We now ask at which pressure the mean nearest-neighbour distance of Co2NiSi6 (P-3m1) reaches 2.2773 Å, to within 0.0030 Å, and we answer this with calculations using SevenNet-0 in SevenNet. We should keep in mind that runs are possible only at 0, 4, 8, 12 and 16 GPa.

The first run, at 0 GPa, gives 2.3080 Å. So far the result is too high. Physics tells us that pressure usually brings the atoms closer together, and following that hint we move to 4 GPa, where the value comes out at 2.2911 Å.

Fitting a straight line to the last two points, we expect the target at about 7.3 GPa, so the next run is at 8 GPa, the nearest available setting. It yields 2.2770 Å. That falls within the tolerance, so no further runs are needed, and the search is complete after three runs.